Task: search 15 crystals that contain zirconium for a shear modulus of 93 GPa within 5 GPa, running PET-OMat-S in UPET 0.3.1 for one candidate at a time. From earlier calculations, the candidates have the following values of volume per atom.

| candidate | volume per atom (Å³) |
|---|---|
| ZrHfO4 (I-4m2) | 14.365 |
| ZrCu2PbS4 (Pm) | 20.337 |
| CaZrAl8 (C2/m) | 19.284 |
| ZrFe2O4 (spinel) | 12.553 |
| Zr2Nb2CrC5 (R-3m) | 11.490 |
| ZrNb3N4 (Pmm2) | 11.192 |
| ZrHfNbCN2 (Pmmn) | 11.881 |
| ZrTaW2Si8 (C222) | 14.574 |
| Ba2ZrHfO6 (P4/mmm) | 15.008 |
| Zr2Ni4PdIrSi8 (Pm) | 14.342 |
| ZrWSn2Se4S4 (C2/m) | 26.065 |
| ZrGeO4 (Cmmm) | 11.464 |
| YZr2Al3Ni3 (Ima2) | 16.701 |
| ZrNb4AlN6 (P3m1) | 10.823 |
| Zr3TiN4 (Pm-3m) | 11.611 |

Earlier results for crystals that contain zirconium show volume per atom and shear modulus mostly moving in opposite directions: a larger volume per atom, a lower shear modulus. The next candidate is chosen accordingly.

Calculating Zr2Nb2CrC5 first yields a shear modulus of 164 GPa.

Since the value is too high, YZr2Al3Ni3 follows, its volume per atom being larger at 16.701 Å³. It yields 52 GPa.

Linear estimate from the last two results: a volume per atom of about 14.793 Å³. The closest remaining candidate is Ba2ZrHfO6, at 15.008 Å³. It gives 96 GPa.

This is the one looked for. It agrees with 93 GPa within the tolerance.